Problem: at which strain along [010] under uniaxial stress does the volume per atom of Al2GaInP4 (Pm) reach 21.61 Å³, within 0.02 Å³? We answer this with calculations using r2SCAN in VASP. Runs are possible only at the settings -1.5, -0.75, 0, +0.75 and +1.5 %.

A first calculation at +0.75 % yields 21.70 Å³. Physics helps here: stretching a crystal usually gives it more volume. The current value is too high. So we move to −0.75 %. Its result is 21.53 Å³. A straight line through the last two runs reaches the target at about −0.04 %. The nearest available setting is 0 %. It gives 21.61 Å³. This lies within the tolerance, so we are done.